### Finding the strain along [001] under uniaxial stress that gives ZrTiO4 (I-4m2) the wanted maximum zone-centre phonon frequency without LO shift

The goal is a maximum zone-centre phonon frequency without LO shift of 936.1 cm⁻¹ for ZrTiO4 (I-4m2), within 0.6 cm⁻¹. We vary the strain along [001] under uniaxial stress and calculate each setting with rigid-ion Morse in LAMMPS. The workflow accepts only -3, -1.5, 0, +1.5 and +3 % as settings, so the answer has to come from this list.

We start at 0 % and get 939.1 cm⁻¹. The value is too high. With only one run we cannot tell the direction, so a second run at +1.5 % follows and gives 942.1 cm⁻¹. Fitting a straight line to the last two runs puts the target near -1.5 %. We take -1.5 %, the closest setting, which yields 936.0 cm⁻¹. This meets the target of 936.1 cm⁻¹ within the tolerance, which ends the search after three runs.